Target: a Debye temperature of 391.62 K, give or take 20.00 K. Candidates: 12 crystals that contain titanium. Method: PET-OMat-S in UPET 0.3.1, one crystal per run. Known mean nearest-neighbour distances of the candidates, from earlier calculations:

| candidate | structure | mean nearest-neighbour distance (Å) |
|---|---|---|
| Zr3TiN4 | Pm-3m | 2.264 |
| TiTaO4 | Pmmm | 2.004 |
| TiNbAl2 | Pmmm | 2.821 |
| TiMoSi2 | P-6m2 | 2.572 |
| Ti3Ge | Pm-3n | 2.597 |
| TiAl4CoNi2 | Pm | 2.429 |
| Ti2TaN3 | R32 | 2.175 |
| HfTi2CN2 | I4/mmm | 2.123 |
| TiTaAl2 | Pmmm | 2.824 |
| TiTaRu2 | Heusler | 2.708 |
| Ti3Au | Cu3Au type | 2.878 |
| TiGa12 | Im-3 | 2.819 |

Earlier results for crystals that contain titanium show that those with a larger mean nearest-neighbour distance mostly have a lower Debye temperature. That guides the choice here.

The first run, for TiTaO4, gives 535.88 K. Above target. Next is Zr3TiN4, with a larger mean nearest-neighbour distance of 2.264 Å. Result: 642.22 K. Zr3TiN4 moves us away from the target instead of toward it. The mean nearest-neighbour distance alone does not settle it. We go on searching. Since that is too high, we pick a crystal with a larger mean nearest-neighbour distance, namely TiTaRu2 at 2.708 Å. It gives 338.67 K. A linear estimate puts the required mean nearest-neighbour distance at about 2.631 Å. Among the remaining crystals Ti3Ge, at 2.597 Å, is nearest. Its result is 382.04 K. So this is the crystal we were looking for.